# Search among films that contain germanium for a wanted work function

One candidate at a time, the work function is calculated with PBE in VASP until one of 11 films that contain germanium gives 4.2 eV within 0.1 eV.

Candidates and their mean nearest-neighbour distance from prior calculations:

\begin{tabular}{lrrr}
\hline
candidate & crystal structure & film & mean nearest-neighbour distance (Å) \\
\hline
Ni4Si3Ge(001) & – & 11 Å, Ge at the surface & 2.294 \\
Ni3PdSiGe(010) & P2\_1/m & 7.5 Å & 2.357 \\
CaPd2Ge2(100) & I4/mmm & 4.4 Å & 2.569 \\
LaAlGe(110) & I4\_1md & 6.2 Å & 2.696 \\
ScAuGe(100) & P4/nmm & 4.8 Å & 2.695 \\
Pt2SiGe(100) & Pmn2\_1 & 3.7 Å & 2.457 \\
Ti2Si3Ge(100) & C2 & 6.4 Å & 2.556 \\
Ni2SiGe(001) & P2\_1 & 14.1 Å & 2.331 \\
Co2SiGe(100) & P2\_1 & 4.5 Å & 2.346 \\
WSiGe(001) & Cmcm & 9.3 Å & 2.559 \\
LaMn2Ge2(101) & I4/mmm & 11.4 Å & 2.562 \\
\hline
\end{tabular}

The choice of candidate relies on earlier results for films that contain germanium, in which a larger mean nearest-neighbour distance mostly came with a smaller work function.

Starting with Ni2SiGe(001), the work function comes out as 4.5 eV. A larger mean nearest-neighbour distance should lower the result. Candidate Pt2SiGe(100) (2.457 Å) gives 4.8 eV. The result for Pt2SiGe(100) moved away from the target, against the rule of thumb. The mean nearest-neighbour distance is not all that counts. Since the value is above the target, ScAuGe(100) follows, with its larger mean nearest-neighbour distance of 2.695 Å. It gives 3.9 eV. The last two results, joined by a straight line, place the target near a mean nearest-neighbour distance of 2.616 Å. Of the remaining candidates, CaPd2Ge2(100) (2.569 Å) is closest. Result 4.0 eV. A smaller mean nearest-neighbour distance should raise the result. Candidate Ti2Si3Ge(100) (2.556 Å) gives 4.2 eV. That matches the target within tolerance. The search ends with this crystal.